Among 12 crystals with the cubic perovskite structure, one with a shear modulus of 91 GPa (tolerance 4 GPa) is sought. The shear modulus is calculated candidate by candidate using MACE-MPA-0+D3(BJ) in MACE 0.3.16. For reference, the table below lists the mean nearest-neighbour distance of every candidate from previous calculations.

| candidate | mean nearest-neighbour distance (Å) |
|---|---|
| CaZrO3 | 2.2413 |
| RbPbI3 | 3.4105 |
| SrSnO3 | 2.2108 |
| CaTiO3 | 2.0917 |
| BaZrO3 | 2.2919 |
| MgTiO3 | 2.0698 |
| YAlO3 | 1.9952 |
| GaBiO3 | 2.0993 |
| BaTiO3 | 2.1691 |
| LaGaO3 | 2.1049 |
| SrTiO3 | 2.1210 |
| CsZnCl3 | 2.7041 |

The choice is guided by earlier results for crystals with the cubic perovskite structure: in these, the shear modulus is mostly lower where the mean nearest-neighbour distance is larger. CsZnCl3 is tried first and gives 20 GPa. Too low, so YAlO3 is chosen next for its smaller mean nearest-neighbour distance of 1.9952 Å. Its result is 138 GPa. Drawing a straight line through the two latest results gives a mean nearest-neighbour distance of about 2.2776 Å. BaZrO3, with 2.2919 Å, is the nearest of those remaining and gives 89 GPa. This crystal is therefore the one that was looked for, and no further candidates need checking.